# Screening crystals of three elements for a target minimum optical phonon frequency

To find which of 12 crystals of three elements reaches a minimum optical phonon frequency of 198.7 cm⁻¹, to within 6.0 cm⁻¹, the candidates go through PBEsol calculations in the unnamed plane-wave code one at a time.

Earlier calculations give the volume per atom of each candidate, as listed below.

| candidate | structure | volume per atom (Å³) |
|---|---|---|
| Pb3SeS2 | P-3m1 | 26.6 |
| ScZnCu | Cmcm | 15.7 |
| NbMoN2 | P-3m1 | 10.2 |
| Y3InN4 | C2/m | 13.9 |
| La2ReO5 | P4/n | 14.3 |
| Al2Cu3Ag | P3m1 | 13.6 |
| CaCuP | P6_3/mmc | 17.8 |
| WMoSi4 | Imma | 13.3 |
| GaInN2 | Cm | 13.3 |
| Cd2SeS | R3m | 26.4 |
| ZrHfB2 | P4/mmm | 14.0 |
| NbV5C3 | P31m | 11.2 |

The search is guided by earlier results for crystals of three elements, in which a larger volume per atom usually came with a lower minimum optical phonon frequency.

1. We begin with ZrHfB2. Its minimum optical phonon frequency comes out as 142.0 cm⁻¹.
2. The value falls short, which calls for a smaller volume per atom. Next comes NbMoN2, with 10.2 Å³, and it yields 198.4 cm⁻¹.

That is close enough to the target to end the search, after two runs, with this crystal.